Tuning the Fermi velocity of CrAuTe2 (P-3m1) by biaxial strain in the (11-20) plane

We seek the biaxial strain in the (11-20) plane for which the Fermi velocity of CrAuTe2 (P-3m1) equals 5.284 ×10⁵ m/s within 0.005 ×10⁵ m/s. The calculations are done with PBE using CP2K. Calculations could be carried out at -1, 0, +1 and +2 % and at no other settings.

We begin at 0 %. The result is 5.312 ×10⁵ m/s.

This is too high. One run does not show which direction to go, so a second run is made at +2 %. It gives 5.239 ×10⁵ m/s.

A straight line through the last two runs reaches the target at about +0.8 %. The nearest available setting is +1 %. It gives 5.285 ×10⁵ m/s.

With 5.285 ×10⁵ m/s at +1 %, the target is met. Three runs were needed in all.